# How to find the strain along [0001] under uniaxial stress that gives Cd2SeS (P3m1) a wanted band gap

At which strain along [0001] under uniaxial stress does the band gap of Cd2SeS (P3m1) reach 1.518 eV, within 0.005 eV? We answer this with calculations using HSE06@PBE in GPAW. The structures used here were relaxed beforehand with PBE, another method. Runs are available at -1.5, -0.75, 0, +0.75 and +1.5 % and at no other settings.

To begin, we try 0 %. The result is 1.476 eV. Since the value is too low and one run gives no direction, we probe at +1.5 %. This gives 1.411 eV. From a linear estimate through the last two runs we get about -0.97 %, so we run at the nearest available setting, -0.75 %. It gives 1.504 eV. Since the last step helped but fell short, the next run is at -1.5 %, further along. It gives 1.531 eV. None of the available settings gives a result within the tolerance. The target of 1.518 eV falls between the results for -1.5 % and -0.75 %, which are neighbours. The closest is -1.5 %, with 1.531 eV. Linear interpolation between the two results suggests the target would be met at about -1.14 %.